### Searching among crystals with the fluorite structure for a given maximum zone-centre phonon frequency without LO shift

Among 14 crystals with the fluorite structure, which reaches a maximum zone-centre phonon frequency without LO shift of 1254 cm⁻¹ to within 50 cm⁻¹? MACE 0.3.16 calculations with MACE-MPA-0, one candidate at a time, will tell. The mean atomic mass of each candidate, known beforehand, is listed below.

```
candidate,mean atomic mass (u)
ZrS2,51.78
VH2,17.65
VO2,27.65
HfH2,60.17
ZrO2,41.07
NiW2,142.12
SmH2,50.79
RuSi2,52.41
NiRu2,86.94
NbH2,31.64
NiCu2,61.93
ZrSe2,83.06
TiH2,16.63
NiSi2,38.29
```

Among crystals with the fluorite structure, a higher mean atomic mass has mostly gone with a lower maximum zone-centre phonon frequency without LO shift in earlier results, and the search uses this.

1. Starting with NiSi2, the maximum zone-centre phonon frequency without LO shift comes out at 269 cm⁻¹.
2. The result is below the target. We move to a lower mean atomic mass and take TiH2 (16.63 u), which gives 1270 cm⁻¹.

This crystal matches the target value 1254 cm⁻¹, so the search stops after two runs.